# Tuning the uniaxial stress of BaCrSb2 (I4/mmm) by strain along [001] under uniaxial stress

Calculations with PET-OMat-S in UPET are used to find the strain along [001] under uniaxial stress at which BaCrSb2 (I4/mmm) attains a uniaxial stress of 0.39 GPa, to within 0.04 GPa. Runs can be carried out at -1.5, -0.75, +0.75 and +1.5 %, and at no other setting.

The opening run is made at -0.75 % and gives -0.21 GPa.

The value obtained so far is too low. Since more stretching needs more tensile stress, the next run uses +1.5 %, which gives 0.40 GPa.

This value lies within the tolerance of the target, so the search stops here.